This section finds the share of N replaced by B that gives WN (WC type) a lattice parameter a of 2.854 Å, within 0.001 Å. All runs used PET-OMAD-S as implemented in UPET. Only 0, 3.7, 5.56 and 12.5 % are available as settings for the runs.

A first calculation at 0 % yields 2.845 Å.

The first run, at one end of the range of settings, gave a value below the target. All remaining settings lay on one side of it. We therefore ran 3.7 % next, which gave 2.853 Å.

The result is close enough to 2.854 Å, so no further runs were needed.